## Dependence of the film height of GaS (single layer) on biaxial strain in its plane

Calculations with PBEsol in GPAW 26.7.0 were used to find the biaxial strain in its plane at which GaS (single layer) has a film height of 4.725 Å, within 0.010 Å. Calculations are available only at -3, -1.5, 0, +1.5 and +3 %.

The first run, at 0 %, gave 4.640 Å. The value was too low, but one run cannot show the direction. We therefore ran a second calculation at -1.5 % and obtained 4.696 Å. The direction was right, but the step too small. We therefore continued to -3 % and obtained 4.752 Å. No available setting meets the tolerance. The results for -3 % and -1.5 %, two adjacent settings, lie on either side of 4.725 Å. The better of these is -3 %, giving 4.752 Å. Interpolating linearly between them, the target would be reached at about -2.3 %.